The goal is the pressure at which Zr (hcp) has a volume per atom of 21.98 Å³, to within 0.09 Å³. Each run uses PET-OMAD-S in UPET. Calculations can be done for 0, 2, 4 and 8 GPa and for no other setting.

A first calculation at 0 GPa gives 22.46 Å³. Current value: too high. Because pressure lowers the volume per atom, we move to 2 GPa. Result: 21.96 Å³. The target is 21.98 Å³, and this result lies within the tolerance. We stop here.